Among 8 crystals of three elements, a crystal with a mean nearest-neighbour distance of 2.1295 Å is sought, with a tolerance of 0.0200 Å. Each candidate is calculated in turn, using PBEsol in VASP 6.6.1. Each candidate's mean atomic mass is already available. The values are given below.

```
candidate  structure  mean atomic mass (u)
Co6NiRh         Pmm2                 64.40
GeSnO4            C2                 42.56
MnNi2Pd        I-4m2                 69.69
Zn3NCl3        Pm-3m                 45.21
LaN3O9        C222_1                 24.99
MnZnO2          P3m1                 38.08
AlMo2B2         Cmmm                 48.10
AlPd2Si2       P-3m1                 59.20
```

Earlier results for crystals of three elements show that those with a higher mean atomic mass mostly have a larger mean nearest-neighbour distance. This guides the choice of candidates. The first candidate, Co6NiRh, gives 2.4382 Å. Since the result lies above the target, a crystal with a lower mean atomic mass is taken next: AlMo2B2, at 48.10 u, which gives 2.1244 Å. This crystal is therefore the one that was sought.